We look for the pressure at which Sc (hcp) has a lattice parameter c of 4.9357 Å, within 0.0100 Å. The runs use PBEsol in VASP. The search is limited to 0, 2, 4 and 6 GPa. Runs at other settings are not possible.

At 0 GPa, the first run gives 5.0819 Å. So far the result is too high. We know that pressure usually shortens the lattice parameters. This points to 2 GPa, which gives 5.0220 Å.

The linear estimate is about 4.9 GPa. We use 4 GPa, the nearest setting, and obtain 4.9677 Å. A straight line through the last two runs reaches the target near 5.2 GPa. The closest available setting is 6 GPa, which gives 4.9176 Å. We found no setting within the tolerance. The target of 4.9357 Å lies between the values for 4 GPa and 6 GPa. Of these, 6 GPa is closer, at 4.9176 Å. Interpolating between the two gives roughly 5.3 GPa.